### BaTiO3 (P4mm): finding the right biaxial strain in the (001) plane for a target maximum zone-centre phonon frequency without LO shift

Task: tune the biaxial strain in the (001) plane until BaTiO3 (P4mm) has a maximum zone-centre phonon frequency without LO shift of 532.5 cm⁻¹, within 2.0 cm⁻¹. All runs are PBEsol in VASP 6.6.1. The available settings are limited to -1, -0.5, 0, +0.5 and +1 %, and the answer must be sought among these.

First run at 0 %: 522.5 cm⁻¹. That falls short, but one run isn't enough to pick a direction. At -1 % we get 543.2 cm⁻¹.

The linear estimate says about -0.48 %. We ran the nearest available setting, -0.5 %, and got 532.4 cm⁻¹. This falls within the tolerance of the target, and the search ends after three runs.